Matching a required Young's modulus within crystals that contain aluminium

We search 14 crystals that contain aluminium for a Young's modulus of 50 GPa within 6 GPa, running PBEsol in VASP on one candidate after another.

The following table gives the formation energy of the candidates, taken from earlier calculations.

```json
[
  {"candidate": "Al2InBi3 (P3m1)", "formation energy (eV/atom)": 0.1045},
  {"candidate": "Al4As3P (Pm-3m)", "formation energy (eV/atom)": -0.2528},
  {"candidate": "Al3Ga2As3P2 (R3m)", "formation energy (eV/atom)": -0.4242},
  {"candidate": "Mg2AlGa3O8 (R-3m)", "formation energy (eV/atom)": -2.4548},
  {"candidate": "Al2CO (I-42d)", "formation energy (eV/atom)": -1.2746},
  {"candidate": "Al2AsP (R-3m)", "formation energy (eV/atom)": -0.2988},
  {"candidate": "Al4PN3 (Cm)", "formation energy (eV/atom)": -1.0077},
  {"candidate": "AlH3 (R-3c)", "formation energy (eV/atom)": -0.0343},
  {"candidate": "Zr3Al3Cu2Pd (P-62m)", "formation energy (eV/atom)": -0.5803},
  {"candidate": "Al3GaB2As6 (P31m)", "formation energy (eV/atom)": -0.1331},
  {"candidate": "AlGa4AsP4 (R3m)", "formation energy (eV/atom)": -0.4140},
  {"candidate": "TiAlCo2 (P4/mmm)", "formation energy (eV/atom)": -0.5727},
  {"candidate": "TaAl2Ru3 (P4/mmm)", "formation energy (eV/atom)": -0.6487},
  {"candidate": "YAl3O6 (R-3)", "formation energy (eV/atom)": -3.2466}
]
```

Earlier results show a trend within crystals that contain aluminium. A higher formation energy mostly comes with a lower Young's modulus, which points to the next candidate. We start with Al4PN3, which gives 198 GPa. Too high. The next choice is Al2InBi3, with a higher formation energy of 0.1045 eV/atom, and it returns 48 GPa. The result lies within the tolerance, so this is the crystal we look for, found after two runs.